Biaxial strain in the (10-10) plane and the volume per atom of AuPd (R-3m): locating a target value

Exercise: at which biaxial strain in the (10-10) plane does the volume per atom of AuPd (R-3m) reach 15.792 Å³, within 0.007 Å³? We answer this with calculations using EAM in LAMMPS. The allowed settings are -1.5, -1, -0.5 and 0 %. We cannot run a calculation at any other setting.

First, a run at -1.5 %. This gives 15.700 Å³. The value so far is too low. We know that stretching a crystal usually gives it more volume. So the next setting is -0.5 %, on the side this points to. It gives 15.793 Å³.

The result lies within the tolerance. We are done after two runs. For exactly 15.792 Å³, interpolation between the runs gives about -0.511 %.